### CoSbO3 (P4mm): adjusting the pressure to reach a set lattice parameter c

Problem: at which pressure does the lattice parameter c of CoSbO3 (P4mm) reach 3.98 Å, within 0.01 Å? We answer this with LAK calculations in VASP 6.6.1. Calculations are available only at the following settings: 0, 3, 6 and 9 GPa.

The first run, at 0 GPa, gives 4.07 Å. Physics tells us that pressure usually shortens the lattice parameters. With the current value too high, the search moves to 3 GPa, which gives 4.02 Å.

From a linear estimate based on the last two results, the target lies near 5.4 GPa. At 6 GPa, the closest setting, the result is 3.98 Å. This is within the tolerance, so the search ends.